For MnZnAlCu (P4mm), the pressure giving a lattice parameter a of 2.729 Å within 0.002 Å is sought through PBE calculations in SIESTA 5.4.2. Runs are available at 0, 4, 8 and 12 GPa and at no intermediate values.

A first calculation at 0 GPa returns 2.778 Å.

Physical reasoning sets the next step: pressure usually shortens the lattice parameters. As the value is too high, the search continues at 8 GPa and obtains 2.737 Å.

The last step went the right way but not far enough, so 12 GPa is next. It gives 2.728 Å.

This value is within the tolerance, and the search stops here after three runs.